## Locating a crystal of required work function among films that contain gallium

A crystal is sought among 9 films that contain gallium whose work function lies within 0.040 eV of 4.041 eV. The candidates are calculated in turn with PBEsol, run in VASP. Earlier calculations give the following values of mean nearest-neighbour distance for the candidates.

| candidate | crystal structure | film | mean nearest-neighbour distance (Å) |
|---|---|---|---|
| Ga2AuBi3(11-20) | P6/mmm | 5.4 Å | 2.794 |
| Zr5Hf3Ga2(11-20) | – | 8 Å, Ga at the surface | 2.933 |
| La2MnGa3Cd3(111) | – | 10 Å, Cd at the surface | 2.704 |
| GaCo3(0001) | P6_3/mmc | 4.0 Å | 2.399 |
| Zn2GaInNi4(110) | – | 8 Å, In at the surface | 2.437 |
| GaBSbN(11-20) | P3m1 | 5.2 Å | 1.766 |
| Ga2AsP(001) | C2/m | 13.4 Å | 2.382 |
| Lu2MgGa(110) | Heusler | 10.0 Å | 3.012 |
| BaGaAg2(11-20) | R-3m | 6.9 Å | 2.835 |

For films that contain gallium, earlier results suggest that a larger mean nearest-neighbour distance usually comes with a smaller work function, so the choice follows that trend.

For Zr5Hf3Ga2(11-20), chosen first, the result is 3.597 eV. The last value is too low. Choosing a smaller mean nearest-neighbour distance leads to La2MnGa3Cd3(111), with a mean nearest-neighbour distance of 2.704 Å, which gives 3.907 eV. The result is below the target. The next candidate should have a smaller mean nearest-neighbour distance, and Zn2GaInNi4(110) (mean nearest-neighbour distance 2.437 Å) gives 4.494 eV. In all, three runs were made, with 4.041 eV as the aim. The results and the guiding rule narrow the mean nearest-neighbour distance of the wanted crystal to the range from 2.437 Å to 2.704 Å. No candidate still untried lies in this range, so the search closes without a match. The best result was La2MnGa3Cd3(111)'s, at 3.907 eV.